### Pressure as a means of setting the volume per atom of NbW (Cmmm)

The question addressed here is what pressure gives NbW (Cmmm) a volume per atom of 16.504 Å³, within 0.030 Å³. It is answered by a sequence of SCAN calculations in VASP 6.6.1. Calculations are available only at the following settings: 0, 3, 6, 9 and 12 GPa.

At 12 GPa, the initial calculation yields 15.816 Å³.

So far the result is too low. It is known that pressure lowers the volume per atom. The search therefore moves to 6 GPa, which yields 16.144 Å³.

A linear estimate based on the last two results places the target near -0.6 GPa. The closest setting that can be used is 0 GPa, and it yields 16.511 Å³.

With this result inside the tolerance, the search is complete after three runs.